This search finds the pressure for which GaN (wurtzite) reaches a density of 6.17 g/cm³, with a tolerance of 0.01 g/cm³. Runs use PET-OMat-S in UPET 0.3.1. The answer must come from runs at 0, 2.5, 5 and 7.5 GPa, since these are the only settings that can be computed.

The search begins at 0 GPa, with a result of 5.91 g/cm³. The value is too low. Since pressure raises the density, the next run uses 5 GPa, which gives 6.08 g/cm³.

From a straight line through the last two points, the target lies near 7.6 GPa. At 7.5 GPa, the nearest setting, the result is 6.16 g/cm³. That meets the target within the tolerance. The search stops here after three runs.